At which shear strain between [0001] and [11-20] does the mean nearest-neighbour distance of Ag (P6_3/mmc) reach 2.923 Å, within 0.003 Å? Calculations with PBE in SIESTA answer this. Calculations can be run at 0, +1.5, +3 and +4.5 % and at no other settings.

The search starts at 0 % with a result of 2.942 Å. The first run used an end of the available range and gave a value above the target. Only settings on one side remain, so +3 % is run next. It gives 2.907 Å. The last two runs give a linear estimate of about +1.6 %, so the next run is at +1.5 %, the nearest available setting. It gives 2.924 Å. With this result inside the tolerance, the search for 2.923 Å is complete.